We look for the share of Sn replaced by Ge at which Sn2O3 (R-3) has an onset of strong absorption of 3.95 eV, within 0.04 eV, using r2SCAN+rVV10 (shifted to the HSE06 gap) in VASP 6.6.1. Only the settings 0, 25, 50, 75 and 100 % are available for runs.

The search begins with a run at 100 %, which gives 4.64 eV. An extreme setting was used first, and the result was too high. The remaining candidates all lie on one side of it. Next is 50 %, with a result of 3.98 eV. This meets the target of 3.95 eV within the tolerance, so no further runs are needed. In total the search took two runs.